Target: a band gap of 2.003 eV, within 0.030 eV. Candidates: 8 crystals that contain sodium. Method: rVV10 in Quantum ESPRESSO 7.5, one candidate per run. Structural relaxation was done in advance, with r2SCAN.

Known beforehand for all candidates is the mean atomic mass, given here:

```json
[
  {"candidate": "Na3Y3Se5S (Cm)", "mean atomic mass (u)": 63.55},
  {"candidate": "NaYSe2 (R-3m)", "mean atomic mass (u)": 67.46},
  {"candidate": "NaYS2 (R-3m)", "mean atomic mass (u)": 44.00},
  {"candidate": "NaGaS2 (I-42d)", "mean atomic mass (u)": 39.21},
  {"candidate": "Na2SrGeS4 (I-42m)", "mean atomic mass (u)": 41.81},
  {"candidate": "NaN3 (R-3m)", "mean atomic mass (u)": 16.25},
  {"candidate": "NaYSeS (Cm)", "mean atomic mass (u)": 55.73},
  {"candidate": "Na3Y3Se2S4 (P-1)", "mean atomic mass (u)": 51.82}
]
```

The search is guided by earlier results for crystals that contain sodium, in which a higher mean atomic mass mostly came with a smaller band gap.

For Na3Y3Se2S4, the first candidate, the band gap is 2.081 eV. The result exceeds the target. Next comes NaYSeS, whose mean atomic mass is higher at 55.73 u. Result: 1.989 eV. With this result inside the tolerance, the crystal is identified and the search is complete after two runs.